Among 13 crystals that contain oxygen, one with a volume per atom of 14.29 Å³, within 0.20 Å³, is sought. Candidates are calculated one at a time with MACE-MPA-0 in MACE.

The mean atomic mass of each candidate is already known:

```
candidate           mean atomic mass (u)
HfSnO4 (Cmmm)                         60
Na3NbH6O7 (R3)                        16
Sr2HfTaO6 (C2/m)                      63
Zr3Ti2Pb5O15 (R3m)                    66
GaInCuO4 (Imma)                       45
Ba2CrSi2O8 (P4bm)                     39
SiGeCO6 (P2)                          23
Sr2FeO3F (P4/nmm)                     43
Sr2TiTaO6 (P4/mmm)                    50
Sc2AsPO8 (I-4m2)                      27
Ba2TaBiO6 (I4/m)                      76
MgCr2O4 (spinel)                      27
SrNb2Sn3O9 (P-3m1)                    52
```

For crystals that contain oxygen, earlier results show that the volume per atom is mostly larger when the mean atomic mass is higher, so the next candidate is chosen with that in mind.

The search starts with Ba2TaBiO6, which gives 16.32 Å³.

Too high, so the search moves to a lower mean atomic mass. HfSnO4, at 60 u, gives 12.69 Å³.

The last two results, joined by a straight line, suggest a mean atomic mass of about 67 u. Among the remaining crystals, Zr3Ti2Pb5O15 at 66 u is closest. It gives 14.39 Å³.

This crystal meets the target within the tolerance, which ends the search.